**Selecting from crystals of space group I-4m2 by Fermi velocity**

The aim is to find, among 8 crystals of space group I-4m2, one with a Fermi velocity of 3.644 ×10⁵ m/s (tolerance 0.100 ×10⁵ m/s). Candidates are calculated one by one using r2SCAN in the unnamed plane-wave code. All structures were relaxed with PBEsol in an earlier step, and were not relaxed again for these calculations. Each candidate's mean atomic mass, known in advance, is as follows.

```
candidate  mean atomic mass (u)
NbAl2Ni                   51.39
AlCoCuIr                  85.42
TiGaAgRu                  81.63
CoNiCuMo                  69.28
SnSb                     120.23
NiPtSi                    93.95
AlCoNiCu                  52.04
TiAlAgRu                  70.95
```

Among crystals of space group I-4m2, a higher mean atomic mass has mostly gone with a higher Fermi velocity in earlier results. The search used this as a guide.

Starting with TiGaAgRu, the calculated Fermi velocity is 4.042 ×10⁵ m/s. To bring the value down, a candidate with a lower mean atomic mass is needed. TiAlAgRu, whose mean atomic mass is 70.95 u, gives 3.710 ×10⁵ m/s. This crystal is therefore the one sought, and the search ends here.